Target: a volume per atom of 15.01 Å³ for Ti2WGe6 (C222), with a tolerance of 0.08 Å³. The setting to vary is the biaxial strain in the (001) plane, and the calculations use r2SCAN in VASP. Only the settings -3, -1.5, 0, +1.5 and +3 % are available, so the search is limited to these values.

First setting: 0 %. Result: 15.45 Å³.

Our value is too high, and stretching a crystal usually gives it more volume. The search therefore moves to -1.5 %, where we get 15.06 Å³.

This meets the target of 15.01 Å³ within the tolerance. The search is complete.